The question is at which biaxial strain in the (001) plane the in-plane stress of Rh (fcc) reaches 2.490 GPa, within 0.500 GPa. Calculations with GFN1-xTB in tblite 0.8.0 answer it. Runs are available only at -1.5, -0.75, +0.75 and +1.5 %.

A first run is made at +1.5 %. The result is 4.219 GPa. The next run uses -0.75 % and gives -2.401 GPa. This choice follows from the last result, which was too high, and from the fact that more stretching needs more tensile stress. A linear estimate from the last two runs puts the target near +0.91 %. The closest available setting is +0.75 %, which gives 2.202 GPa. The result is close enough to the target. The search took three runs.